For In3Co (P4_2/mnm), we look for the biaxial strain in the (001) plane that brings the strain normal to the plane to -1.022 %, to within 0.100 %, using PBEsol calculations in VASP. Runs can be done only at -1.5, -0.75, +0.75 and +1.5 %, and at no other settings.

The first run, at +1.5 %, gives -1.458 %. The value so far is too low. Since a crystal that is stretched in a plane usually gets thinner across it, the next run uses +0.75 %, which gives -0.729 %. None of the available settings works. Results for +0.75 % and +1.5 % lie on either side of -1.022 %, and there is no setting in between. Of the two, +0.75 % is closer at -0.729 %, and a straight-line estimate reaches -1.022 % at about +1.05 %.